I wanted to find which of 11 crystals of four elements has a formation energy of -3.05 eV/atom, within 0.10 eV/atom, calculating the formation energy for one candidate at a time with SCAN in VASP 6.6.1.

The mean nearest-neighbour distance of each candidate is known from earlier calculations and is listed below.

| candidate | structure | mean nearest-neighbour distance (Å) |
|---|---|---|
| CaTiPb2O6 | P4mm | 2.07 |
| AlGa2In3P6 | P31m | 2.41 |
| ScTaSn2O6 | Fm-3m | 2.16 |
| AlInBiAs | R3m | 2.57 |
| Hf4NiPt3Ge4 | R3m | 2.57 |
| SnPbSeS | R3m | 2.86 |
| Ti4InSnC2 | P-6m2 | 2.34 |
| CsInMo2O8 | P-3m1 | 1.91 |
| BaZrAl2O6 | R32 | 1.99 |
| PdPt3Si3Ge | Pm | 2.41 |
| KAlSiO4 | P6_3 | 1.82 |

To choose among the candidates, I rely on earlier results for crystals of four elements, which show that those with a larger mean nearest-neighbour distance mostly have a higher formation energy.

1. I began with AlInBiAs, whose formation energy I calculated as -0.19 eV/atom.
2. To bring the value down, I picked KAlSiO4, with a smaller mean nearest-neighbour distance (1.82 Å), and got -3.10 eV/atom.

With this result inside the tolerance, I have found the crystal, after two runs.